The goal is to find the biaxial strain in the (0001) plane at which the minimum direct gap for TiMnO3 (R-3) comes to 1.057 eV, within 0.020 eV. I ran PBEsol calculations in VASP at several settings. Keep in mind that runs are only possible at -4.5, -3, -1.5 and 0 %, so the answer has to be one of those settings.

The first setting tried is 0 %, which gives 1.255 eV. That first value was too high, and because it came from the setting at the edge of the range, there's just one direction left to try. −1.5 % came next and gave 1.164 eV. A straight-line fit to the last two runs points to about −3.3 %. The nearest setting is −3 %, with a result of 1.059 eV. That's within the tolerance, so the search is done.